**Tuning the mean nearest-neighbour distance of PdPt3Bi8 (R-3) by share of Bi replaced by Sb**

I want to find the share of Bi replaced by Sb at which PdPt3Bi8 (R-3) has a mean nearest-neighbour distance of 2.7289 Å, within 0.0010 Å. For this, I run PBE calculations in SIESTA 5.4.2. I can run the calculations only at the following settings: 0, 12.5, 62.5, 87.5 and 100 %.

I start at 62.5 %. The result is 2.7465 Å. The value is above the target, and one run does not show the direction. A second run at 0 % gives 2.8257 Å. I estimate the target at about 76 % with a straight line through the previous two runs. Running at 87.5 %, the nearest setting, I obtain 2.7284 Å. This is close enough to 2.7289 Å, so no further run is needed.